### Selection among films with (100) faces by ionisation energy

A crystal with an ionisation energy of 6.320 eV within 0.100 eV is sought among 15 films with (100) faces. The calculations, performed one candidate at a time, employ r2SCAN in the unnamed plane-wave code.

The following table gives the mean nearest-neighbour distance of the candidates, taken from previous calculations.

<table>
<tr><th>candidate</th><th>crystal structure</th><th>film</th><th>mean nearest-neighbour distance (Å)</th></tr>
<tr><td>MgCdHg3S5(100)</td><td>Imm2</td><td>8.3 Å</td><td>2.466</td></tr>
<tr><td>Sr2HfSnO6(100)</td><td>I4/m</td><td>11.5 Å</td><td>2.118</td></tr>
<tr><td>CO2(100)</td><td>P4_12_12</td><td>6.0 Å</td><td>1.288</td></tr>
<tr><td>FeAsSe(100)</td><td>P2_1/c</td><td>10.7 Å</td><td>2.292</td></tr>
<tr><td>Cd3SeS2(100)</td><td>Imm2</td><td>6.3 Å</td><td>2.508</td></tr>
<tr><td>Mg2SnO4(100)</td><td>Pbam</td><td>10.4 Å</td><td>1.996</td></tr>
<tr><td>SrZnO2(100)</td><td>Pnma</td><td>14.5 Å</td><td>2.059</td></tr>
<tr><td>Cu2GeSe2S(100)</td><td>Cmc2_1</td><td>17.3 Å</td><td>2.286</td></tr>
<tr><td>Ga6Sb2AsP3(100)</td><td>C2</td><td>18.4 Å</td><td>2.418</td></tr>
<tr><td>In5Sb2P3(100)</td><td>Imm2</td><td>6.5 Å</td><td>2.601</td></tr>
<tr><td>HfTiO4(100)</td><td>–</td><td>12 Å, O at the surface</td><td>1.894</td></tr>
<tr><td>SnPb2Se3(100)</td><td>Immm</td><td>8.5 Å</td><td>2.797</td></tr>
<tr><td>Ba2HfSe4(100)</td><td>I4/mmm</td><td>12.8 Å</td><td>2.783</td></tr>
<tr><td>Al2CuAgTe4(100)</td><td>I-42m</td><td>12.1 Å</td><td>2.571</td></tr>
<tr><td>ZnO(100)</td><td>P4_2/mnm</td><td>11.0 Å</td><td>1.900</td></tr>
</table>

Within films with (100) faces, a larger mean nearest-neighbour distance has mostly been found together with a lower ionisation energy in previous results, and this observation informs which candidate is examined next.

Calculation of the ionisation energy of CO2(100), the first candidate, gives 8.985 eV. The result being too high, the search proceeds to Sr2HfSnO6(100), whose mean nearest-neighbour distance of 2.118 Å is larger. It returns 6.304 eV. With this result, the desired crystal has been found after two runs in total.